Among 11 films with (110) faces, one with an electron affinity of 2.7 eV, within 0.1 eV, was sought. Candidates were calculated one after another with rSCAN, using GPAW 26.7.0. The crystal structures had been relaxed with PBEsol before these calculations. The band gap of each candidate, known from earlier calculations, was as follows.

| candidate | crystal structure | film | band gap (eV) |
|---|---|---|---|
| AlP(110) | zinc blende | 9.7 Å | 1.3 |
| LiH(110) | rock salt | 7.0 Å | 3.4 |
| SiGe(110) | zinc blende | 3.9 Å, H-capped | 2.4 |
| CdTe(110) | zinc blende | 11.4 Å | 1.7 |
| LiCl(110) | rock salt | 9.0 Å | 5.7 |
| ZnSnAs2(110) | I-42d | 6.2 Å | 0.1 |
| Ge(110) | diamond | 6.0 Å, H-capped | 1.4 |
| GeS2(110) | I-42d | 9.8 Å | 2.3 |
| Na2Te(110) | antifluorite | 10.2 Å | 2.6 |
| GaCuSe2(110) | I-42d | 4.0 Å | 2.1 |
| GaP(110) | zinc blende | 9.6 Å | 1.2 |

Earlier results for films with (110) faces showed that those with a larger band gap mostly had a smaller electron affinity, and this guided the choice of candidates.

The first candidate was LiCl(110), whose electron affinity came out as 1.3 eV. The value lay below the target, so LiH(110), with a smaller band gap (3.4 eV), followed. It gave 1.0 eV. For LiH(110), the result departed from the target in spite of its band gap, so the rule of thumb did not fully hold. A candidate with a smaller band gap was needed because the result was too low. CdTe(110), with 1.7 eV, gave 3.8 eV. Taking a linear estimate through the two latest results, the target corresponded to a band gap of about 2.4 eV. SiGe(110) came nearest with 2.4 eV and gave 2.8 eV. The search ended here, since this was the crystal that had been sought.